Finding the biaxial strain in the (010) plane that gives Sr2Mn2O5 (Pbam) the wanted volume per atom

The question is at which biaxial strain in the (010) plane the volume per atom of Sr2Mn2O5 (Pbam) reaches 12.369 Å³, within 0.020 Å³. I answered it with PBEsol calculations in GPAW 26.7.0. Keep in mind that runs are only possible at -1.5, -0.75, 0, +0.75 and +1.5 %, so the answer has to be one of those settings.

The first run, at -1.5 %, gives 12.312 Å³. The current value is too low, and stretching a crystal usually gives it more volume. That makes -0.75 % the sensible next step. It gave 12.411 Å³. The target of 12.369 Å³ falls between the results for -1.5 % and -0.75 %, two neighbouring settings, yet neither one is close enough. -0.75 % comes nearest at 12.411 Å³. Interpolating linearly between them puts the target at roughly -1.07 %.